Which of the 11 crystals of space group R-3m has a maximum zone-centre phonon frequency without LO shift of 626.95 cm⁻¹, to within 30.00 cm⁻¹? Calculations with SevenNet-l3i5 in SevenNet 0.13.0 answer this, taking one candidate at a time. The mean nearest-neighbour distance of each candidate is known from earlier calculations and is listed below.

```
candidate    mean nearest-neighbour distance (Å)
Cu2H3BrO3                                  1.358
InCuSe2                                    2.705
Mg2AlGa3O8                                 1.971
InAuTe2                                    2.976
Cs4NbAlBr12                                2.802
FeCoNi2                                    2.459
CaPbF4                                     2.423
NbAlO2                                     2.072
Zr2CO                                      2.318
VCoSi4                                     2.356
MgGa3Ni4                                   2.501
```

Among crystals of space group R-3m, a larger mean nearest-neighbour distance has in earlier results mostly gone with a lower maximum zone-centre phonon frequency without LO shift. The choice of candidates follows this rule.

The first candidate is NbAlO2, with a maximum zone-centre phonon frequency without LO shift of 796.13 cm⁻¹. The result exceeds the target. The next candidate has a larger mean nearest-neighbour distance: VCoSi4 (2.356 Å), giving 446.20 cm⁻¹. A straight line through the last two results puts the target at a mean nearest-neighbour distance of about 2.209 Å. Of the crystals left, Zr2CO comes nearest, with 2.318 Å, and gives 556.69 cm⁻¹. Search for 626.95 cm⁻¹: closed without a match. The mean nearest-neighbour distance sought lies between 2.072 Å and 2.318 Å, as inferred from the results so far and from the search rule. No remaining candidate lies in that interval. Best result: 556.69 cm⁻¹, for Zr2CO.